In this exercise, we search 13 crystals that contain germanium for one with a Young's modulus of 205 GPa, to within 5 GPa. Each candidate is calculated separately with PET-OMAD-S in UPET 0.3.1. The following table shows the volume per atom for all candidates, known from earlier calculations.

| candidate | volume per atom (Å³) |
|---|---|
| SrAg2Ge2 (I4/mmm) | 20.82 |
| GeSnSeS3 (C2/m) | 21.60 |
| HfTi3Si2Ge2 (Pmm2) | 15.71 |
| PdPt3Ge4 (Pm) | 16.07 |
| Sr5Ge3H (I4/mcm) | 27.83 |
| Si7GeC8 (F-43m) | 10.53 |
| Pd2SiGe (Pmc2_1) | 15.17 |
| SiGe4Sn (I-4m2) | 24.04 |
| Nb2Ge3C5 (R3m) | 12.84 |
| Ti3SiGe2 (P6_3/mmc) | 16.72 |
| Ge3PbO8 (Immm) | 10.58 |
| Si2Ge (P-3m1) | 20.79 |
| Si4Ge3C (P-43m) | 17.91 |

For crystals that contain germanium, a larger volume per atom mostly goes with a lower Young's modulus, according to earlier results. This helps us decide which candidate to try. Our first run is for Si4Ge3C, which gives 127 GPa. Too low. Next is Nb2Ge3C5, whose volume per atom is smaller, at 12.84 Å³. Its result is 206 GPa. This lies within the tolerance of the target, so we have found our crystal.